# Thickness of a film with (001) faces as a means of setting the band gap of SnS2 (Fd-3m)

For SnS2 (Fd-3m), the question is which thickness of a film with (001) faces brings the band gap to 1.166 eV, within 0.020 eV. This is answered by calculations with PBE in GPAW 26.7.0. Runs are limited to 5.3, 7.9, 10.6 and 13.2 Å, and no intermediate settings are available.

We begin at 13.2 Å, which gives 0.833 eV.

A value that is too low at the outermost setting leaves only one direction for the search. The next run therefore used 7.9 Å, and the value obtained was 0.984 eV.

The change was in the right direction but too small, so we move further to 5.3 Å and obtain 1.159 eV.

With this, the target of 1.166 eV is met within the tolerance, and the search stops here.

The runs described above are listed in the table below in the order in which they were carried out.

```
thickness (Å),band gap (eV)
13.2,0.833
7.9,0.984
5.3,1.159
```